Runs with PBE+D4 in CP2K 2026.2 search for the biaxial strain in the (0001) plane that brings the volume per atom of LiNO3 (R-3c) to 10.12 Å³, within 0.02 Å³. Runs are possible only at 0, +0.8, +1.6 and +2.4 %.

Starting at +2.4 % yields 10.23 Å³. The value so far is too high. Since stretching a crystal usually gives it more volume, the next setting is +0.8 %. It gives 9.98 Å³.

A straight line through the last two runs reaches the target near +1.70 %. The nearest available setting is +1.6 %, which gives 10.11 Å³. Here the search ends, since the result is within the tolerance.